**Finding the pressure that gives AlIr (CsCl type) a chosen shortest interatomic distance**

Here the task is to find the pressure that brings the shortest interatomic distance of AlIr (CsCl type) to 2.558 Å, with a tolerance of 0.002 Å. The runs are done with PBEsol in the unnamed code. Keep in mind that the only settings I am able to compute are -2, -1, 0, 0.3, 0.7, 1.5, 3, 5, 7.5 and 10 GPa.

To start, I take 0 GPa and get 2.589 Å. The value so far is too high. Since pressure usually brings the atoms closer together, I move to 0.7 GPa, which gives 2.586 Å.

A linear estimate based on the last two runs points to about 7.23 GPa. At 7.5 GPa, the nearest available setting, the result is 2.564 Å. Drawing a straight line through the last two results, I expect the target near 9.35 GPa. I take the closest available setting, 10 GPa, and get 2.557 Å. This is near enough to 2.558 Å, and the search is finished.